Which biaxial strain in its plane gives BiSbTeSe2 (single layer) a mean nearest-neighbour distance of 2.9202 Å, within 0.0010 Å? Runs with PET-OMat-S in UPET settle the question. Calculations are available only at the following settings: -2, -1, 0, +1 and +2 %.

The first run, at +1 %, gives 2.9342 Å. The result is too high, and because stretching a crystal usually moves its atoms apart, the next setting is 0 %. It yields 2.9270 Å.

By a linear estimate, the target lies at about −0.9 %. The next run uses the nearest available setting, −1 %, and gives 2.9201 Å. The value falls inside the tolerance around the target, 2.9202 Å, and the search ends.